Among 9 crystals with the chalcopyrite structure, I searched for one whose band gap is 1.1 eV to within 0.1 eV. Each candidate was calculated separately with PBEsol in the unnamed plane-wave code.

From earlier calculations I already have the volume per atom for every candidate, as shown in the following table.

```json
[
  {"candidate": "AgInTe2", "volume per atom (Å³)": 33.0},
  {"candidate": "InAgSe2", "volume per atom (Å³)": 27.3},
  {"candidate": "ZnGeAs2", "volume per atom (Å³)": 22.4},
  {"candidate": "ZnSnAs2", "volume per atom (Å³)": 25.0},
  {"candidate": "ZnSnP2", "volume per atom (Å³)": 22.3},
  {"candidate": "ZnSiP2", "volume per atom (Å³)": 18.7},
  {"candidate": "CdGeAs2", "volume per atom (Å³)": 25.0},
  {"candidate": "ZnGeP2", "volume per atom (Å³)": 19.7},
  {"candidate": "GaAgSe2", "volume per atom (Å³)": 24.3}
]
```

I guide the choice by a trend seen in earlier results for crystals with the chalcopyrite structure: those with a larger volume per atom mostly have a smaller band gap.

1. I started with GaAgSe2 and obtained 0.2 eV.
2. The result is below the target. Next came ZnSiP2, with a smaller volume per atom of 18.7 Å³, which gave 1.2 eV.

This crystal is the one I was looking for.